The aim is to find the strain along [110] under uniaxial stress at which the volume per atom of Ti3NbC4 (P-43m) reaches 12.837 Å³, within 0.006 Å³, using LDA calculations in the unnamed plane-wave code. We can run the calculations at -2, -1, 0, +1 and +2 %, and at no other settings.

The search begins at 0 %, which gives 12.789 Å³.

At present the value is too low. Physics tells us that stretching a crystal usually gives it more volume, so +1 % comes next. Its result is 12.818 Å³.

The linear estimate through the last two points is about +1.7 %. At +2 %, the nearest setting available, the result is 12.839 Å³.

Being within the tolerance, this result concludes the search.

Listed here, in the order they were made, are all the runs covered in this report.

```
strain (%)  volume per atom (Å³)
0                         12.789
1                         12.818
2                         12.839
```